# Determination of the thickness of a film with (11-20) faces that gives Zn2Hg2TeSe2S (R3m) a prescribed electron affinity

For Zn2Hg2TeSe2S (R3m), the thickness of a film with (11-20) faces is sought at which the electron affinity equals 3.93 eV, within 0.03 eV. Calculations with PBE, carried out in the unnamed code, provide the answer. The available settings are restricted to 4.3, 6.4, 8.6 and 10.7 Å, and no intermediate values can be computed.

The initial run is made at 10.7 Å. It gives 4.59 eV. A value that is too high at the extreme setting used first confines the search to one side. Accordingly, the next run is made at 6.4 Å and gives 4.37 eV.

Since the last result approached the target without reaching it, the setting is moved further on, to 4.3 Å, yielding 3.94 eV. The deviation from the target is within the tolerance, and the search ends here.